The task is to find the biaxial strain in the (001) plane at which AlGaS3 (Cc) has a density of 2.78 g/cm³, within 0.01 g/cm³. Calculations with PET-OMat-S, run in UPET, provide the answer. The available runs cover -1.5, -0.75, 0, +0.75 and +1.5 % and nothing in between.

A first run at 0 % returns 2.82 g/cm³. It is known that stretching a crystal usually lowers its density. With the current value too high, the search moves to +1.5 % and obtains 2.74 g/cm³.

A straight line through the last two runs reaches the target at about +0.75 %. The nearest available setting is +0.75 %, which gives 2.78 g/cm³. With the target reached within the tolerance, no further runs are needed. In total the search took three runs.